Tuning the mean nearest-neighbour distance of GaAlP2 (Cm) by biaxial strain in the (001) plane

Goal: find the biaxial strain in the (001) plane at which the mean nearest-neighbour distance of GaAlP2 (Cm) reaches 2.355 Å, within 0.001 Å. Calculated with PET-MAD-S 1.6 in UPET 0.3.1. The available settings are -0.8, 0, +0.8 and +1.6 %. Nothing in between can be run.

First run at 0 %: 2.365 Å.

−0.8 % is next, because stretching a crystal usually moves its atoms apart and the value so far is too high. It gives 2.355 Å.

That is within the tolerance. We stop here.